A crystal with a prescribed density of states near the Fermi level from among films that contain zirconium

The question here is which of 8 films that contain zirconium has a density of states near the Fermi level of 0.651 states/eV per atom, to within 0.020 states/eV per atom. I calculated the density of states near the Fermi level of the candidates one after another with PBEsol, using SIESTA 5.4.2.

From earlier calculations, I compiled the mean nearest-neighbour distance of all candidates, as listed below.

```
candidate	crystal structure	film	mean nearest-neighbour distance (Å)
ZrHf3(10-10)	–	11 Å, Zr at the surface	3.090
ZrTiN2(11-20)	P-6m2	4.6 Å	2.015
ZrTiSiGe(001)	P2_1/m	13.6 Å	2.554
Zr2PtSi(001)	–	8 Å, Si at the surface	2.703
Zr2Pd(100)	I4/mmm	6.6 Å	2.742
Zr2TiNi3(010)	–	15 Å, Ti at the surface	2.553
ZrNi(010)	–	10 Å, Zr at the surface	2.605
ZrTiSi2(100)	Pmn2_1	5.6 Å	2.494
```

Among films that contain zirconium, a larger mean nearest-neighbour distance has in earlier calculations mostly gone together with a higher density of states near the Fermi level, and I relied on this to choose the next candidate.

I began with Zr2PtSi(001) and found a density of states near the Fermi level of 0.886 states/eV per atom. The result lies above the target, which calls for a smaller mean nearest-neighbour distance. I took ZrTiSi2(100), at 2.494 Å, and its calculation gave 0.542 states/eV per atom. A straight line through the last two results puts the target at a mean nearest-neighbour distance of about 2.560 Å. Of the remaining candidates, ZrTiSiGe(001) comes closest, at 2.554 Å, and it gave 0.671 states/eV per atom. With this result inside the tolerance, I identified this crystal as the one sought.